For InAlSb2 (R3m), the biaxial strain in the (0001) plane is sought at which the volume per atom equals 33.26 Å³ within a tolerance of 0.05 Å³. The calculations use MACE-MPA-0 in MACE. At settings other than -0.75, 0, +0.75 and +1.5 %, no runs could be done.

A first run is made at 0 %. It gives 32.88 Å³.

The current result is too low, and stretching a crystal usually gives it more volume. This fixes the side on which the next setting is chosen. At +0.75 % the calculation gives 33.23 Å³.

The deviation from the target is now within the tolerance, and the search is concluded.